The task is to find, among 13 crystals that contain indium, one with a minimum direct gap within 0.1 eV of 2.1 eV. Each candidate requires a separate PBE calculation in GPAW. The atomic positions and cell shapes come from an earlier relaxation with PBEsol.

The following table gives the known mean atomic mass of all candidates.

| candidate | mean atomic mass (u) |
|---|---|
| InAlN2 (Pm) | 42.5 |
| KInP2S7 (C2) | 40.0 |
| Zn2AlGa2InO8 (Pm) | 38.6 |
| Ga5InAs2P4 (Cm) | 61.4 |
| InGaZnO4 (Imma) | 44.8 |
| Y3InN4 (Cmmm) | 54.7 |
| Sc4AlInN6 (C2/m) | 33.8 |
| InTlS2 (R-3m) | 95.8 |
| GaIn5P6 (P3m1) | 69.1 |
| Sc2GaInO6 (P-6m2) | 37.0 |
| ScInN2 (R3m) | 46.9 |
| MgZnIn4O8 (F-43m) | 48.4 |
| AlInP2 (P3m1) | 50.9 |

For crystals that contain indium, earlier results indicate that the minimum direct gap is mostly smaller where the mean atomic mass is higher. The search uses this as a guide. Calculation begins with Sc2GaInO6, which gives 2.7 eV. Too high. Next: Y3InN4, with a higher mean atomic mass (54.7 u). Result: 0.9 eV. A straight line through the last two results puts the target at a mean atomic mass of about 42.9 u. Of the crystals left, InAlN2 comes nearest, with 42.5 u, and gives 1.9 eV. From a straight line through the two latest results, the mean atomic mass sought is about 40.1 u, so KInP2S7, whose mean atomic mass of 40.0 u is nearest among those remaining, is calculated next. It gives 2.2 eV. This crystal is the one sought, and the search ends after four runs.